This search covers 10 films that contain selenium. The goal is an electron affinity of 3.97 eV within 0.04 eV, and we calculate candidates one at a time using HSE06 in VASP 6.6.1. The crystal structures used here had been relaxed beforehand with LDA. We already have the band gap for all candidates from earlier calculations. Here they are:

```
candidate         crystal structure                    film  band gap (eV)
Bi2Se3(100)                    Pnma                  11.6 Å            1.5
ZnSe(110)               zinc blende                  11.8 Å            3.0
BeSe(110)               zinc blende                   9.0 Å            3.0
CdHgSeS(11-20)                  R3m                   8.4 Å            1.9
ScIn3Te2Se2(100)                  –  8 Å, Se at the surface            1.2
SiSe2O6(010)                 P2_1/c                   6.5 Å            3.8
BiSeI(010)                     Pnma                   4.2 Å            2.6
Mg4Se3S(11-20)                  R3m                   8.2 Å            4.0
TlSe(101)                    I4/mcm                  10.3 Å            1.1
Sc2GeTe2Se2(100)               Imm2                   5.6 Å            1.1
```

Past results for films that contain selenium point the way: a larger band gap has mostly come with a smaller electron affinity, and the choice follows from that.

1. The search begins with Mg4Se3S(11-20). Its electron affinity is 3.00 eV.
2. Too low a value calls for a smaller band gap. The candidate CdHgSeS(11-20), with 1.9 eV, is calculated next and gives 4.19 eV.
3. Drawing a straight line through the last two points, the target should sit at a band gap near 2.3 eV. The closest remaining candidate is BiSeI(010) at 2.6 eV, which gives 3.95 eV.

This crystal meets the requirement, which finishes the search after three runs.